The pressure required for a prescribed lattice parameter c in GePb5C4 (R3m)

I ask at which pressure the lattice parameter c of GePb5C4 (R3m) reaches 48.313 Å, within 0.050 Å, and answer this with LDA calculations in VASP 6.6.1. For this question I was limited to 0, 1.5, 3 and 6 GPa.

At 0 GPa, the first calculation yields 48.608 Å.

At this point my result was too high. It is known that pressure usually shortens the lattice parameters, so the next setting I chose was 3 GPa, and it yielded 48.062 Å.

From a linear estimate based on the last two runs, I expect the target near 1.6 GPa. I run the closest available setting, 1.5 GPa, and obtain 48.320 Å.

This matches the target of 48.313 Å within the tolerance, so I stopped the search after three runs.